## Biaxial strain in the (010) plane and the minimum direct gap of Pb4Te2SeS (Pmm2)

At which biaxial strain in the (010) plane does the minimum direct gap of Pb4Te2SeS (Pmm2) come to 0.236 eV, within 0.006 eV? The question is addressed by calculations with PBEsol, carried out in Quantum ESPRESSO 7.5. Calculations are available only at -0.8, 0, +0.8 and +1.6 %, so the question can be answered only for these settings.

At 0 %, the initial calculation yields 0.195 eV. A second run at +1.6 % serves to find the direction, as the first value is too low. This run yields 0.276 eV. According to a linear estimate from the last two runs, the target lies at about +0.81 %. A run at the nearest available setting, +0.8 %, gives 0.237 eV. Since the target of 0.236 eV is met within the tolerance, the search stops here.